This record asks which of 12 crystals of space group I4/mmm that contain carbon has a Debye temperature of 957.6 K, to within 10.0 K. The Debye temperature is calculated for one candidate at a time with MACE-MPA-0 in MACE.

Earlier calculations give the following values of volume per atom for the candidates:

| candidate | volume per atom (Å³) |
|---|---|
| Nb2MoCN2 | 11.23 |
| Hf4VC5 | 11.97 |
| HfTi2CN2 | 10.58 |
| ZrNb2CN2 | 11.65 |
| HfTa2C3 | 11.57 |
| Ti2Nb2C3N | 10.64 |
| ZrHf2CN2 | 12.02 |
| Ti4TaC5 | 10.38 |
| Ti2VC3 | 9.78 |
| Hf2CrCN2 | 10.76 |
| Hf2Ta3C5 | 11.64 |
| HfTi2C3 | 11.12 |

The choice was guided by earlier results for crystals of space group I4/mmm that contain carbon: where the volume per atom is larger, the Debye temperature is mostly lower.

The search begins with ZrNb2CN2, whose Debye temperature comes out at 415.9 K. With the result too low, the next choice is Ti4TaC5, which has a smaller volume per atom (10.38 Å³). The calculation gives 838.8 K. Draw a straight line through the last two results. It reaches the target near a volume per atom of 10.02 Å³. The closest remaining candidate is Ti2VC3 (9.78 Å³), and it gives 956.6 K. Target reached: Ti2VC3 gives 956.6 K, after three runs in total.